For TaN (rock salt), at which isotropic strain does the volume per atom come to 9.1 Å³ within 0.1 Å³? This is settled by PBE calculations in the unnamed code. For reference, the available settings are -5.56, -1.62, 0 and +3.78 %, and no others.

First run at 0 %: 10.8 Å³.

Because a stretched lattice has more volume per atom, and the current value is too high, −1.62 % is the setting to try next. It gives 10.2 Å³.

Drawing a straight line through the last two points puts the target near −4.6 %. We run the nearest available setting, −5.56 %, and get 9.1 Å³.

That is near enough to 9.1 Å³. Search finished after three runs.